Selection of a crystal with a target formation energy from crystals of space group C2

To find which of 10 crystals of space group C2 has a formation energy of -3.0200 eV/atom within 0.0800 eV/atom, calculations with MACE-MPA-0+D3(BJ) in MACE were carried out candidate by candidate. The following table gives the mean nearest-neighbour distance of the candidates, taken from earlier calculations.

```
candidate   mean nearest-neighbour distance (Å)
SiSn2PbO8                                  1.91
Si2CO6                                     1.49
Si2GeSnO8                                  1.67
Na2Al2SeS3                                 2.40
Si3CO8                                     1.53
P4S3O3                                     1.81
LuInSi2O7                                  1.73
K2BiSbO4                                   2.22
HfSi2GeO8                                  1.67
Zn2Sn2As3P                                 2.44
```

Among crystals of space group C2, a larger mean nearest-neighbour distance has been found in earlier results to go mostly with a higher formation energy, and the choice of candidates was guided accordingly.

For Na2Al2SeS3, the first candidate, the calculation gave -1.2398 eV/atom.

As the value exceeded the target, LuInSi2O7, whose mean nearest-neighbour distance is smaller at 1.73 Å, was calculated next and gave -2.9922 eV/atom.

The result matches the target of -3.0200 eV/atom, and the search among the crystals was ended.